Finding the shear strain between [1-100] and [11-20] that gives HfTaMoC3 (P3m1) the wanted mean nearest-neighbour distance

So here's the problem: for HfTaMoC3 (P3m1), what shear strain between [1-100] and [11-20] gives a mean nearest-neighbour distance of 2.227 Å, to within 0.002 Å? We'll work it out with MACE-MPA-0 calculations in MACE. The set of possible runs is limited to 0, +1.5, +3 and +4.5 %.

We start at 0 % and get 2.230 Å. So the opening run was at the edge of the range, and it gave too high a value. There is no room to go further out, which means every remaining candidate is on one side. We take +3 % next and get 2.212 Å. Somewhere between 0 % and +3 % the target must be reached, so we try +1.5 % next and get 2.221 Å. The search ends without a match. Settings 0 % and +1.5 % are neighbours, and the target of 2.227 Å lies between their results, but neither result is within the tolerance. The closer of the two is 0 %, at 2.230 Å. Drawing a straight line between the two results, the target would be reached at about +0.5 %.

The runs from the steps above are collected in the table below, in order.

\begin{tabular}{lr}
\hline
strain (\%) & mean nearest-neighbour distance (Å) \\
\hline
0 & 2.230 \\
3 & 2.212 \\
1.5 & 2.221 \\
\hline
\end{tabular}